At which share of Pb replaced by Sn does the maximum atomic spin moment of FePdPb4 (I422) come to 1.5 μB, within 0.1 μB? This is answered with PBEsol in VASP 6.6.1. Runs are available only at 0, 25, 50, 75 and 100 %.

At 25 %, the first run gives 2.4 μB. The value is too high. The direction is not yet known. A second run at 75 % gives 1.9 μB. The last step went the right way, but not far enough. The next run is at 100 %, further on. It gives 1.4 μB. That is within the tolerance, so no further run is needed. Between the runs, an interpolation gives 95.0 % as the setting for exactly 1.5 μB.

The following table gives every run in this section, in the order in which it was carried out.

\begin{tabular}{lr}
\hline
share replaced (\%) & max. spin moment of an atom (μB) \\
\hline
25 & 2.4 \\
75 & 1.9 \\
100 & 1.4 \\
\hline
\end{tabular}